### Which pressure brings NbInO4 (P-4m2) to the target mean nearest-neighbour distance?

We want the pressure that brings the mean nearest-neighbour distance of NbInO4 (P-4m2) to 2.0039 Å, allowing 0.0004 Å either way. Calculations with PBEsol in GPAW settle this. The settings we can compute are limited to 0, 2, 4 and 6 GPa.

We start at 4 GPa, which gives 2.0069 Å. So far the result is too high. We know that pressure usually brings the atoms closer together, and that points the search toward 6 GPa. The run with 6 GPa gave 2.0040 Å. That is inside the tolerance for a target of 2.0039 Å, so we stop after two runs.